The aim here is to find the biaxial strain in the (010) plane at which TaNbAsP (Imm2) has a mean nearest-neighbour distance of 2.5249 Å to within 0.0020 Å. We address this with PBEsol in VASP. Runs are available at -3.6, -2.4, -1.2 and 0 % and at no other settings.

Beginning at -2.4 %, we find 2.5144 Å. The value so far is too low. Since stretching a crystal usually moves its atoms apart, the next run moved to 0 %, which gave 2.5381 Å.

From a straight line through the last pair of results, the target should be reached near -1.3 %. The nearest setting available to us is -1.2 %, and it yields 2.5259 Å. That result lies within the tolerance, and no further runs were needed. The search took three runs in total.